# Finding the strain along [0001] under uniaxial stress that gives NaLiTa2O6 (R3) a chosen uniaxial stress

This search looks for the strain along [0001] under uniaxial stress at which the uniaxial stress of NaLiTa2O6 (R3) equals 2.6 GPa, to within 0.3 GPa. All runs are done with MACE-MPA-0 in MACE 0.3.16. A run can be set up at -1.5, -0.75, +0.75 and +1.5 %, but not at any other setting.

A first run at −0.75 % gives −1.3 GPa.

So far the result is too low. It is known that more stretching needs more tensile stress. This points to +1.5 % as the next setting, which gives 2.6 GPa. That meets the target within the tolerance, so the search finishes with two runs.